**Selecting from crystals that contain magnesium by Debye temperature**

We have 11 crystals that contain magnesium and want one with a Debye temperature of 437 K, within 20 K. The Debye temperature is calculated for one candidate at a time, with PBEsol using VASP 6.6.1. The table below gives the known mean atomic mass of each candidate.

| candidate | structure | mean atomic mass (u) |
|---|---|---|
| Mg2SeS | R3m | 40 |
| Mg6AsP3 | R-3m | 31 |
| Li2MgSn | P6_3/mmc | 39 |
| Mg4SeO3 | Pm-3m | 28 |
| La3Mg | Cu3Au type | 110 |
| Mg4SnN4 | P-43m | 30 |
| Mg3PCl3 | Pm-3m | 30 |
| MgTiS3 | R-3 | 34 |
| MgNiP | half-Heusler | 38 |
| Ba2Mg4Bi3As | Cm | 107 |
| LiMg2Pt | Heusler | 63 |

For crystals that contain magnesium, a higher mean atomic mass has mostly gone together with a lower Debye temperature in earlier results. We use this to decide which candidate to try.

The first candidate is Mg4SeO3, with a Debye temperature of 652 K.

Too high. LiMg2Pt, with a higher mean atomic mass of 63 u, comes next. It yields 316 K.

That is too low, so the next candidate should have a lower mean atomic mass: Li2MgSn, at 39 u. It gives 331 K.

As the value falls short of the target, a crystal with a lower mean atomic mass is chosen next. This is Mg4SnN4, at 30 u, and the result is 635 K.

This is above the target. A higher mean atomic mass should help. MgNiP has a mean atomic mass of 38 u, and its result is 419 K.

This matches the target within the tolerance, so this crystal is the one we were looking for.